This search asks which of 14 crystals that contain oxygen has an effective hole mass of 1.59 mₑ to within 0.08 mₑ. Candidates are calculated one by one with PW91, using VASP 6.6.1. All calculations start from structures relaxed with PBE.

The table below lists the minimum direct gap of each candidate, taken from earlier calculations.

| candidate | structure | minimum direct gap (eV) |
|---|---|---|
| LuYGa2O6 | P4/mmm | 3.01 |
| HfSiO4 | Cmmm | 1.77 |
| Ba2ZrTiO6 | P4/mmm | 2.27 |
| Ca2TiSnO6 | P4/mmm | 2.43 |
| Cd2P2O7 | C2/m | 3.39 |
| Al3InO6 | Cm | 3.34 |
| CsInSO | Pmm2 | 0.50 |
| CaSnO2 | R3m | 2.37 |
| CsYSO | Pmm2 | 1.50 |
| CaSO4 | Pmn2_1 | 5.95 |
| Cd2Sb2O7 | C2/m | 1.43 |
| HfO2 | P2_1/c | 4.06 |
| ZrSiO4 | Cmmm | 1.41 |
| Li2TaAsO6 | R3 | 3.15 |

Among crystals that contain oxygen, a larger minimum direct gap has in earlier results mostly gone with a larger effective hole mass, and we use this to pick the next candidate. We start with Ca2TiSnO6, which gives 1.47 mₑ. That falls short. A crystal with a larger minimum direct gap is next, namely LuYGa2O6 at 3.01 eV, giving 0.80 mₑ. The rule of thumb fails for LuYGa2O6, whose result lies further from the target. So the minimum direct gap is only part of the story, and we go on. We need a higher value, so we choose HfO2 with its larger minimum direct gap of 4.06 eV. It gives 2.46 mₑ. Linear estimation from the last two results points to a minimum direct gap of about 3.51 eV. Next is Cd2P2O7, closest at 3.39 eV, giving 1.62 mₑ. The search ends here, since this crystal is the one sought.